### Which biaxial strain in the (001) plane sets the in-plane stress of BeSO4 (I-4) to a given value

The aim is the biaxial strain in the (001) plane at which BeSO4 (I-4) has an in-plane stress of 1.0 GPa (tolerance 0.1 GPa). Runs were done with SevenNet-l3i5 in SevenNet. The setting can only take the values -2, -1, +1 and +2 %.

A first run at +1 % yields 0.4 GPa.

The last value is too low, and more stretching needs more tensile stress. The next setting is therefore +2 %, with a result of 0.9 GPa.

That is close enough to 1.0 GPa to be within the tolerance, so no further runs are needed.